## Control of the band gap of GeSe (single layer) by the biaxial strain in its plane

Using PBE in FLEUR MaX-R8.1, we determine the biaxial strain in its plane at which GeSe (single layer) attains a band gap of 1.07 eV, to within 0.03 eV. We use crystal structures that were previously relaxed with PBEsol. We compute this quantity only at -1.5, 0, +1.5 and +3 %.

The first run, at 0 %, gives 0.93 eV. The value falls short of the target. Since one run does not reveal the direction, we calculate a second point at +1.5 % and obtain 1.09 eV. With this value inside the tolerance around the target of 1.07 eV, the search concludes. Between the runs, an interpolation gives exactly 1.07 eV at roughly +1.31 %.